The question considered here is which biaxial strain in the (110) plane brings the strain normal to the plane of WSnO4 (P4/mmm) to 0.9 %, to within 0.1 %. It is answered by calculations in CP2K with PBE. Runs were possible at -2.4, -1.2, +1.2 and +2.4 % only, and the discussion below is confined to these settings.

The search begins at -1.2 %, where the result is 0.4 %. At -2.4 %, the calculation gives 0.9 %. This setting was selected because the preceding value was too low and because a crystal that is stretched in a plane usually gets thinner across it. As this value is within the tolerance of the target, the search is concluded, having required two runs in total.